### Pressure as a control on the mean nearest-neighbour distance of Al2GaInSbAs3 (P2_1)

For Al2GaInSbAs3 (P2_1), the goal is a mean nearest-neighbour distance of 2.530 Å within 0.004 Å, and the pressure that gives it is sought through PW91 calculations in SIESTA. The available settings were limited to 0, 1.5, 3, 4.5 and 6 GPa.

Starting at 0 GPa, the calculation gives 2.542 Å.

With the value too high, the choice of the next setting follows from the fact that pressure usually brings the atoms closer together. It is 1.5 GPa, with a result of 2.522 Å. None of the settings meets the tolerance. The results for 0 GPa and 1.5 GPa, which are neighbours, lie on either side of 2.530 Å. Closest is 1.5 GPa with 2.522 Å, and linear interpolation between the two places the target near 0.9 GPa.